Task: find the biaxial strain in the (001) plane at which the density of AgIO4 (I-42m) reaches 5.44 g/cm³, within 0.01 g/cm³. Each run calculates the density with vdW-DF-C09 in SIESTA 5.4.2. Calculations can be run at -1, -0.5, 0, +0.5 and +1 % and at no other settings.

The search starts at 0 % with a result of 5.39 g/cm³. The current value is too low. Since stretching a crystal usually lowers its density, the next run uses -1 %, which gives 5.44 g/cm³. The tolerance is met, which completes the search after two runs.